### CdPbTeSe (P3m1): thickness of a film with (11-20) faces required for a given electron affinity

Target: an electron affinity of 3.47 eV within 0.02 eV for CdPbTeSe (P3m1). Variable: thickness of a film with (11-20) faces. Calculations: PBEsol, GPAW 26.7.0. Restriction: the setting is limited to 4.6, 6.9, 9.2 and 11.6 Å.

First result, at 4.6 Å, is 3.29 eV. Since the first run already sat at an end of the range and came out too low, every remaining candidate lies on one side of it. Next: 6.9 Å. Result: 3.46 eV. The result lies within the tolerance around the target 3.47 eV. The search stops after two runs.